Share of Hg replaced by Zn needed for a given mean nearest-neighbour distance in MgCdHg2Te4 (Pmm2)

At what share of Hg replaced by Zn does the mean nearest-neighbour distance of MgCdHg2Te4 (Pmm2) come to 2.7272 Å, within a tolerance of 0.0020 Å? Calculations with PBE in VASP are used to find out. For this question the available runs cover 0, 25, 50, 75 and 100 % only.

Starting at 50 %, the calculation gives 2.7483 Å. The result is above what is sought. To learn which way the setting should change, a second calculation is done at 75 %, which gives 2.7342 Å.

That moved toward the target without reaching it. Going further, to 100 %, gives 2.7280 Å. This meets the target of 2.7272 Å within the tolerance, and the search is complete.